Finding the biaxial strain in the (001) plane at which PbTiO3 (I4/m) reaches a target minimum direct gap

At what biaxial strain in the (001) plane does PbTiO3 (I4/m) reach a minimum direct gap of 2.81 eV, within 0.01 eV? Calculations with LAK in VASP 6.6.1 can answer that, as follows. Before these calculations, the structures had been relaxed with a different method, PBEsol. Only the following settings can be run: 0, +0.75, +1.5 and +2.25 %.

I started at 0 %, which gives 2.70 eV.

The first run used a setting at one end of the range, and its value came out too low. That leaves only the settings on one side, so the next run uses +1.5 %. It gives 2.77 eV.

A linear estimate based on the last two runs suggests +2.36 %. The closest setting is +2.25 %, and the calculation there gives 2.81 eV.

This result is close enough to 2.81 eV, and the search ends after three runs.